Among 9 crystals of three elements, we looked for one with a maximum zone-centre phonon frequency without LO shift of 617 cm⁻¹, allowing 20 cm⁻¹, and evaluated the candidates one by one with PBEsol in the unnamed plane-wave code. The candidates and their known mean atomic mass are as follows.

```
candidate          mean atomic mass (u)
LaMg2Zn2 (I4/mmm)                 63.66
Al3Co2Ag (P4/mmm)                 51.11
TiNbMo (I4mm)                     78.91
Ru2SiGe (P2_1)                    75.71
Mg2TaPt3 (P4/mmm)                135.80
MgNiO3 (R-3)                      26.20
HfSnO4 (Cm)                       60.20
Ga2HgSe2 (C2/m)                   99.60
NbAlC (R3m)                       43.97
```

For crystals of three elements, earlier results show a lower maximum zone-centre phonon frequency without LO shift mostly where the mean atomic mass is higher, so this trend guides the search.

For Ga2HgSe2, the first candidate, the maximum zone-centre phonon frequency without LO shift is 305 cm⁻¹. The value is below the target, and the next candidate therefore has a lower mean atomic mass. For Al3Co2Ag, with 51.11 u, the result is 374 cm⁻¹. The result is under the target, so the next choice was MgNiO3, with its lower mean atomic mass of 26.20 u. It gives 669 cm⁻¹. Since the result is too high, we chose NbAlC, whose mean atomic mass is higher at 43.97 u, and obtained 638 cm⁻¹. Taken together, the results so far and the rule guiding the search place the wanted crystal at a mean atomic mass between 43.97 u and 51.11 u, but none of the remaining untried candidates falls in that range. The closest result was that of NbAlC, at 638 cm⁻¹, so the search ends here after four runs without a match.